Among 12 crystals that contain indium, I wanted to find one with a band gap of 2.90 eV, allowing 0.10 eV. Rather than calculating all of them, I computed the band gap with HSEsol in the unnamed code for one candidate after another. The geometries come from an earlier relaxation with PBEsol. The following table shows the mean atomic mass for each candidate, known in advance.

| candidate | mean atomic mass (u) |
|---|---|
| ScInN2 (R-3m) | 46.95 |
| AlGa2In3As6 (C2) | 80.03 |
| InBi2N3 (P-3m1) | 95.80 |
| GaInO3 (Cm) | 46.51 |
| Sc4AlGaIn4N10 (Pm) | 43.79 |
| Al3InSb3As (R3m) | 79.50 |
| Ga2In3As2P3 (R3m) | 72.67 |
| VIn2CS (P-6m2) | 64.93 |
| Sc3Al2InN6 (P3m1) | 32.31 |
| AlInCu2O4 (P-3m1) | 41.61 |
| AlIn3N4 (P3m1) | 53.43 |
| In2CdS4 (spinel) | 67.18 |

To choose among the candidates, I rely on a trend seen in earlier results for crystals that contain indium: where the mean atomic mass is higher, the band gap is mostly smaller.

I began with InBi2N3, for which the band gap comes out as 0.00 eV. The result is below the target. Moving to a lower mean atomic mass, I took Sc4AlGaIn4N10, at 43.79 u, which gives 2.92 eV. With this, I have found the crystal sought. The search took two runs.